### Worked exercise: setting the volume per atom of MgZnCd2O4 (Pm) through the biaxial strain in the (001) plane

We wanted to find the biaxial strain in the (001) plane at which the volume per atom of MgZnCd2O4 (Pm) came to 14.103 Å³, within 0.020 Å³, and answered this with PBEsol calculations in SIESTA 5.4.2. Runs could be carried out only at 0, +1.2, +2.4 and +3.6 %, so the search was restricted to these settings.

A first run was made at 0 %. It gave 13.714 Å³. The result so far was too low. Since stretching a crystal usually gives it more volume, the next run used +2.4 %, which gave 13.977 Å³. According to a straight line through the two latest points, the target lay near +3.5 %. A run at +3.6 %, as close to this as possible, gave 14.109 Å³. This was within the tolerance of the target, and the search ended after three runs.